Search over strain along [001] under uniaxial stress for a target volume per atom in SnPbTeSe (P4/mmm)

This section follows a search for the strain along [001] under uniaxial stress that brings the volume per atom of SnPbTeSe (P4/mmm) to 30.331 Å³, with a tolerance of 0.080 Å³, based on PET-OMAD-S runs in UPET. Runs are available at -3, -1.5, 0, +1.5 and +3 % and at no other settings, which means the setting in question can only be one of these.

The first run, at 0 %, gives 29.960 Å³. It is known that stretching a crystal usually gives it more volume. With the current value too low, this pointed the search toward +1.5 %, and the run there gave 30.365 Å³. Since the value is within the tolerance, the search ends at this run, having used two runs in total. An interpolation between the runs places the exact value of 30.331 Å³ at roughly +1.37 %.